### Finding the share of Ga replaced by B that gives AlGa3In2As6 (Cm) a target lattice parameter b

At which share of Ga replaced by B does the lattice parameter b of AlGa3In2As6 (Cm) reach 4.12 Å, within 0.02 Å? Calculations with PET-MAD-S 1.6 in UPET answer this. Calculations are available only at the following settings: 0, 33.3, 66.7 and 100 %.

A first calculation at 66.7 % yields 3.84 Å. The result falls short of the target. A second run at 33.3 %, needed to find the direction, yields 3.97 Å. The last step did not go far enough. At 0 % the result is 4.11 Å. This lies within the tolerance of the target, so the search ends after three runs.